We are looking among 12 crystals that contain sulfur for one with a density of 6.3 g/cm³, give or take 0.1 g/cm³. Candidates are calculated one by one with SevenNet-0+D3(BJ) in SevenNet 0.13.0.

The table gives the mean atomic mass of each candidate, which is known in advance.

| candidate | mean atomic mass (u) |
|---|---|
| MgZn2S3 (C222) | 42 |
| CuBSeS (I2_12_12_1) | 46 |
| HfTiS4 (P2/m) | 59 |
| PtSnSe2S2 (C2/m) | 89 |
| Bi4Se3S3 (C2/m) | 117 |
| Bi4S4ICl3 (Pm) | 100 |
| CdHg2S3 (P3m1) | 102 |
| Bi2Sb2Te3S3 (Cm) | 114 |
| Mo4Se5S3 (Cm) | 73 |
| ZrSnS4 (P2/m) | 56 |
| GaS (P-6m2) | 51 |
| SbSI (Pnma) | 94 |

Within crystals that contain sulfur, the density is mostly higher when the mean atomic mass is higher, based on earlier results. We lean on that here.

1. For the first candidate, HfTiS4, the density is 5.0 g/cm³.
2. Since the value is too low, we try PtSnSe2S2, which has a higher mean atomic mass of 89 u. Result: 6.7 g/cm³.
3. The straight line through the two most recent results hits the target at about 82 u in mean atomic mass. Nearest remaining is Mo4Se5S3, at 73 u, giving 6.3 g/cm³.

That matches the target of 6.3 g/cm³, and the search ends with this crystal.